# Tuning the Debye temperature of NaMgAs (P4/nmm) by varying the share of Mg replaced by Zn

For NaMgAs (P4/nmm), find the share of Mg replaced by Zn that gives a Debye temperature of 277.0 K, within 2.0 K. Method PBEsol, program VASP. Runs are possible only at 0, 25, 50, 75 and 100 %.

The first setting, 0 %, gives 311.4 K. Value too high at the extreme setting of the first run. That leaves settings on one side only. Next: 25 %, giving 303.2 K. Right direction, not far enough. Next 50 %: 298.9 K. Not yet there, so further on to 75 %: 290.8 K. Moving further the same way, to 100 %: 276.4 K. That meets the target of 277.0 K within tolerance after five runs. Search complete. For exactly 277.0 K, interpolation between runs gives about 99.0 %.

Below is every run from this text, in run order.

```
share replaced (%)  elastic Debye temperature (K)
0                                           311.4
25                                          303.2
50                                          298.9
75                                          290.8
100                                         276.4
```